## Tuning the density of ScGaBi2O6 (R3) by strain along [0001] under uniaxial stress

The question is at which strain along [0001] under uniaxial stress the density of ScGaBi2O6 (R3) reaches 7.75 g/cm³, within 0.01 g/cm³. Calculations with MACE-MPA-0 in MACE answer it. Runs are available only at -1.5, -1, -0.5 and 0 %.

The first setting is -0.5 %. It gives 7.78 g/cm³.

The last result was too high. The next setting was chosen on the side indicated by a known effect. That effect is that stretching a crystal usually lowers its density. With 0 %, the value is 7.75 g/cm³. No further runs are needed. The tolerance is met.